**Matching a wanted transverse speed of sound within crystals with the wurtzite structure**

This search runs through 9 crystals with the wurtzite structure one by one. It stops at a transverse speed of sound of 4.356 km/s, within 0.080 km/s. All calculations use PBEsol in GPAW 26.7.0. Below, each candidate appears with its known mean atomic mass.

```
candidate	mean atomic mass (u)
SiSn	73.40
GaP	50.35
GeSn	95.67
HgS	116.33
CdO	64.20
HgSe	139.78
AlP	28.98
CdSe	95.69
InP	72.90
```

Earlier results cover crystals with the wurtzite structure. In these, the transverse speed of sound is mostly lower where the mean atomic mass is higher. The search uses this as a guide. Candidate one is SiSn. Result: 2.910 km/s. The value lies below the target. A candidate with a lower mean atomic mass is needed. AlP, at 28.98 u, gives 4.324 km/s. This is the crystal that was looked for. The search took two runs.